Question: which biaxial strain in the (001) plane brings the mean nearest-neighbour distance of VRu (CsCl type) to 2.5628 Å, within 0.0010 Å? Method: LDA in VASP 6.6.1. No setting other than -2, -1, 0, +1 and +2 % is open for a run.

At 0 %, the first result is 2.5556 Å.

The last result was too low. The choice of the next setting follows from the fact that stretching a crystal usually moves its atoms apart. That setting is +2 %. It yields 2.5689 Å.

By a straight line through the last two results, the target lies at about +1.1 %. +1 % is the nearest setting that can be used. It gives 2.5622 Å.

The result meets the target within the tolerance. No further runs are needed.